Tuning the bulk modulus of InAs (zinc blende) by share of As replaced by P

At which share of As replaced by P does the bulk modulus of InAs (zinc blende) reach 59.3 GPa, within 0.5 GPa? We answer this with PET-OMAD-S calculations in UPET 0.3.1. The calculations can be set up for the following settings and no others: 0, 25, 50, 75 and 100 %.

The search begins at 100 %, with a result of 63.4 GPa. The first result, taken at an end of the range, was too high. This leaves only one direction open. Running with 75 % gives 61.9 GPa.

A straight line through the last two points hits the target at about 32 %. At 25 %, the closest available, we obtain 55.8 GPa. The linear estimate from the last two runs is about 54 %. We use the closest setting, 50 %, and get 59.0 GPa. This falls within the tolerance. The search is complete after four runs.